## Search among crystals that contain vanadium by elastic constant C13

Calculations with PBEsol in GPAW 26.7.0, done for one candidate at a time, are used to find which of 11 crystals that contain vanadium has an elastic constant C13 of 166 GPa, within 5 GPa.

The table below lists the volume per atom of each candidate, taken from earlier calculations.

```
candidate        volume per atom (Å³)
TiVSi2 (P4/mmm)                15.095
VMo7 (P4/mmm)                  15.029
TiVB2 (P4/mmm)                 10.407
YVAl6 (I4mm)                   16.771
VBS4 (I-4)                     19.313
ZrVN2 (R-3m)                   10.116
VReB4 (P-6m2)                   8.810
V2Ga (I4/mmm)                  13.597
VMo2SiC4 (P3m1)                11.658
VS (I4_1md)                    12.857
VSiC2 (P3m1)                   10.847
```

Guiding the choice is a trend seen in earlier results for crystals that contain vanadium: a larger volume per atom mostly goes with a lower elastic constant C13.

Starting with VS, the calculation gives 111 GPa. For ZrVN2, chosen for its smaller volume per atom of 10.116 Å³ after a result that was too low, the calculation gives 205 GPa. From a linear estimate through the last two results, the target lies near a volume per atom of 11.253 Å³. The closest remaining candidate is VMo2SiC4, at 11.658 Å³, which gives 163 GPa. Since the result falls within the tolerance of the target, this crystal is the answer and the search ends.